For GaSe (P-6m2), the electron affinity is to be brought to 3.91 eV, within 0.01 eV, by varying the number of layers. Calculations with PBEsol+D3(BJ) in VASP 6.6.1 supply the values. The structures used here are those obtained by relaxation with PBE+D3(BJ). Results can be obtained at 1, 2, 3 and 4 layers, but not at intermediate settings.

Run one is made at 3 layers and gives 4.18 eV. This is too high, and one run does not show which direction to take. A second run at 4 layers gives 4.21 eV.

The change was in the wrong direction. A run at 2 layers, on the other side, gives 4.08 eV. The last step went the right way but not far enough. The next run, at 1 layer, gives 3.91 eV. This meets the tolerance. The search is complete.